Using VASP 6.6.1 with LDA, the density is calculated for one candidate at a time, to find which of 8 crystals that contain zirconium has a value of 9.5 g/cm³, within 0.2 g/cm³. The following table gives the mean atomic mass of all candidates, which is known beforehand.

| candidate | mean atomic mass (u) |
|---|---|
| Sr2ZrTiO6 (I4/m) | 41.0 |
| ZrNbO4 (Pmmn) | 41.4 |
| Zr3Au (Pm-3n) | 117.7 |
| ZrTi2Pb3O9 (P4mm) | 63.5 |
| ZrZn6W (P4/mmm) | 83.4 |
| ZrPtSi2 (Pmn2_1) | 85.6 |
| Ba4ZrPb3O12 (Im-3m) | 72.7 |
| ZrSiN2O (Cm) | 32.7 |

For crystals that contain zirconium, previous calculations suggest that a higher mean atomic mass usually goes together with a higher density. The search made use of this trend. The first candidate is Zr3Au, and its density comes out as 9.9 g/cm³. Since the result is above the target, a crystal with a lower mean atomic mass is chosen next. This is ZrPtSi2, whose mean atomic mass is 85.6 u, and it gives 9.3 g/cm³. With this value inside the tolerance, this crystal is the one that was looked for.